To find the biaxial strain in the (0001) plane at which Al3GaO6 (R3) has an in-plane stress of −9.5 GPa (within 0.9 GPa), I ran a series of LDA calculations with the unnamed plane-wave code. The calculations can only be done at -1.5, -0.75, +0.75 and +1.5 %, not at values in between.

At −0.75 %, the first result is −4.4 GPa. The value so far is too high, and since more stretching needs more tensile stress, the next setting to try is −1.5 %, which gives −9.0 GPa. This is close enough to the target of −9.5 GPa, and the search ends after two runs.